We look for a crystal with a volume per atom of 21.563 Å³, give or take 0.400 Å³, among 9 crystals that contain gallium. The calculations use optB88-vdW in SIESTA and are done for one candidate at a time. We already know the mean atomic mass of all candidates:

| candidate | mean atomic mass (u) |
|---|---|
| Ga4P3N (P-43m) | 48 |
| AlGaInP3 (P3m1) | 51 |
| Ga2AsP (P-4m2) | 61 |
| GaInSe2 (P-6m2) | 86 |
| AlGa2P3 (P3m1) | 43 |
| AlGaInAs3 (P3m1) | 73 |
| AlGaInSb3 (P3m1) | 96 |
| GaInTeSe2 (Cm) | 94 |
| Sc2GaInO6 (R3) | 37 |

Earlier calculations on crystals that contain gallium show that the volume per atom mostly increases with the mean atomic mass. This rule, which we apply only to crystals that contain gallium, guides the choice. Our first choice is Ga2AsP, which gives 22.693 Å³. We are above the target, so we move to AlGaInP3, with a lower mean atomic mass of 51 u. Its result is 23.123 Å³. Contrary to the rule of thumb, AlGaInP3 takes us further from the target. Other factors besides the mean atomic mass must play a role, and we carry on. We are above the target, so we move to AlGa2P3, with a lower mean atomic mass of 43 u. Its result is 21.329 Å³. We have found the crystal we were looking for, which ends the search.